The pressure required for Ti7NiSi8 (Cm) to have a lattice parameter b of 7.22 Å, within a tolerance of 0.01 Å, is found through a series of PET-OMat-S calculations in UPET 0.3.1. Calculations are available only at the settings 0, 4, 8, 12 and 16 GPa.

Starting at 0 GPa, the calculation returns 7.26 Å. Physical reasoning fixes the next step. The present value is too high, and pressure usually shortens the lattice parameters, so the search continues with 8 GPa, giving 7.19 Å.

A linear estimate from the last two results places the target near 4.6 GPa. The closest setting available, 4 GPa, yields 7.22 Å. This satisfies the tolerance, which concludes the search.

The following table gives all runs in the order in which they were carried out.

```
pressure (GPa)  b (Å)
0                7.26
8                7.19
4                7.22
```